**Finding the biaxial strain in the (001) plane that gives Y2MoGeS8 (I-4m2) the wanted density**

The question is at which biaxial strain in the (001) plane the density of Y2MoGeS8 (I-4m2) reaches 3.50 g/cm³, within 0.01 g/cm³. I answer it with PBEsol calculations in Quantum ESPRESSO. My runs are limited to -3, -2, -1 and 0 %.

A first calculation at 0 % yields 3.44 g/cm³. The value so far is too low. Since stretching a crystal usually lowers its density, I moved to -2 %, which gave 3.54 g/cm³.

From the last two runs, a linear estimate points to about -1.2 %, so I chose -1 % as the nearest available setting. It gives 3.49 g/cm³. That is within tolerance, so I stopped there.